r2SCAN calculations in VASP 6.6.1 locate the biaxial strain in the (0001) plane that gives Ta2Zn4O9 (P-3c1) a volume per atom of 10.92 Å³, within 0.01 Å³. The setup permits calculations at -1.5, -1, -0.5 and 0 % and at no other settings.

At 0 %, the first run yields 10.99 Å³. The current result is too high, and stretching a crystal usually gives it more volume. The search therefore tries -1 % next and obtains 10.87 Å³. A linear estimate from the last two results points to roughly -0.58 %, so the next run goes to -0.5 %, the closest available setting, and returns 10.93 Å³. That result meets the tolerance, and the search ends after three runs.